The biaxial strain in the (001) plane is sought at which LaAlO3 (I4/mcm) has a minimum direct gap of 3.514 eV (tolerance 0.010 eV). Runs are done with PBE in CP2K 2026.2. No settings other than 0, +1, +2 and +3 % can be run.

Run 1 at +2 %: 3.645 eV. The result lies above the target. A second run at +1 % is made to find the direction and yields 3.575 eV. Fitting a straight line to the last two results puts the target near +0.1 %. A run at 0 %, the nearest available setting, yields 3.512 eV. This agrees with the target within tolerance, which ends the search.